Task: find the pressure at which the Fermi velocity of AgW (CsCl type) reaches 3.772 ×10⁵ m/s, within 0.008 ×10⁵ m/s. We answer this with PBE calculations in Elk 10.4.9. Pick the setting from this list: 0, 2, 4 and 8 GPa. Other values cannot be run.

We start at 0 GPa. The result is 3.734 ×10⁵ m/s. The first run used the setting at one end of the range, and its value is too low. Only settings on one side are left. The next run uses 4 GPa. It gives 3.813 ×10⁵ m/s. A linear estimate from the last two runs gives about 1.9 GPa. The nearest setting available is 2 GPa. There we get 3.774 ×10⁵ m/s. The result is within the tolerance. The search is done.